## Tuning the minimum direct gap of Sc3GaO6 (R3) by biaxial strain in the (0001) plane

The question is at what biaxial strain in the (0001) plane the minimum direct gap of Sc3GaO6 (R3) reaches 4.412 eV, to within 0.005 eV. It is answered by calculations with PBEsol in VASP 6.6.1. For reference, the available settings are -0.5, 0, +0.5 and +1 %, and no others.

At 0 % the calculation returns 4.386 eV. Too low so far. A second run at -0.5 % is needed to see which way to move. Result: 4.413 eV. That is within the tolerance of the target, so the search stops here after two runs. For the record, interpolation gives about -0.481 % as the setting for exactly 4.412 eV.